Using PET-OMat-S in UPET, we searched for the biaxial strain in the (001) plane giving a strain normal to the plane of 0.538 % for TeO2 (P4_32_12), to within 0.050 %. Only the settings -1.6, -0.8, +0.8 and +1.6 % were accessible to the calculations.

We started at +1.6 %, which gave -0.452 %. So far the value had been too low. As a crystal that is stretched in a plane usually gets thinner across it, the search continued at +0.8 %, where the result was -0.219 %. From a straight line through the last two points, the target lay at about -1.80 %. The run at -1.6 %, the nearest setting, gave 0.553 %. That result lay close enough to the target of 0.538 %, so no further runs were made.